I looked for one of 8 point defects in crystals that contain oxygen with a defect formation energy of 0.98 eV within 0.20 eV, calculating the candidates one by one with PET-MAD-S 1.6+D3(BJ) in UPET 0.3.1.

Earlier calculations already give us the maximum shift of a host atom for every candidate, listed here:

| candidate | crystal structure | defect | max. shift of a host atom (Å) |
|---|---|---|---|
| ZrTiPb2O6 | P4mm | Ti-on-Pb antisite, cell of 30 atoms | 0.252 |
| MgMoH2O5 | P-1 | Mg vacancy, cell of 35 atoms | 2.410 |
| HfO2 | P2_1/c | Hf interstitial, cell of 25 atoms | 0.269 |
| LuY2ScO6 | R3 | Sc-on-Y antisite (site 1 of 2), cell of 30 atoms | 0.152 |
| InCu7O4 | C2/m | Cu vacancy (site 4 of 4), cell of 23 atoms | 0.154 |
| Ga2Si2O7 | C2/m | H interstitial, cell of 34 atoms | 0.797 |
| SnO2 | P4_2/mnm | O interstitial, cell of 25 atoms | 0.724 |
| HfTiO4 | I-4m2 | Ti-on-Hf antisite, −1.6% biaxial strain in the (001) plane, cell of 30 atoms | 0.106 |

Earlier results for point defects in crystals that contain oxygen show that those with a larger maximum shift of a host atom mostly have a higher defect formation energy, and I used that to guide the choice.

1. The first candidate was the Mg vacancy in MgMoH2O5, with a defect formation energy of 9.11 eV.
2. With the result too high, I turned to the O interstitial in SnO2, which has a smaller maximum shift of a host atom (0.724 Å), and obtained 5.41 eV.
3. Being above the target, this pointed towards a smaller maximum shift of a host atom, so I took the Ti-on-Hf antisite in HfTiO4 next, with a maximum shift of a host atom of 0.106 Å, and got 1.07 eV.

This crystal fits the target, so no further candidates needed checking.